Dependence of the mean nearest-neighbour distance of Zn2SeS (P-4m2) on biaxial strain in the (001) plane

At which biaxial strain in the (001) plane does Zn2SeS (P-4m2) attain a mean nearest-neighbour distance of 2.360 Å, to within 0.001 Å? This was determined from SevenNet-0+D3(BJ) calculations performed with SevenNet. Calculations are available only at the following settings: -2.4, -1.6, -0.8 and 0 %.

The first run, at 0 %, gives 2.373 Å. Because stretching a crystal usually moves its atoms apart, a value that is too high indicates on which side the target lies. The next run was therefore made at −1.6 % and yielded 2.364 Å. A linear estimate from the last two results places the target near −2.31 %. At the closest available setting, −2.4 %, we obtain 2.360 Å. This lies within the tolerance of the target value, and the search therefore stops here.